## Finding the pressure that sets the mean nearest-neighbour distance of TiSiO4 (P-3m1)

We look for the pressure at which TiSiO4 (P-3m1) has a mean nearest-neighbour distance of 1.678 Å. A deviation of up to 0.001 Å is accepted. Each run is an r2SCAN calculation with VASP. Runs can be done at 0, 2, 4, 6 and 8 GPa and nowhere else. Any answer has to come from one of these settings.

At 0 GPa, the first calculation gives 1.686 Å. So far the result is too high. From physics, pressure usually brings the atoms closer together. The next setting is chosen on the side this points to. 2 GPa gives 1.678 Å. This matches 1.678 Å within the tolerance. No further runs are needed.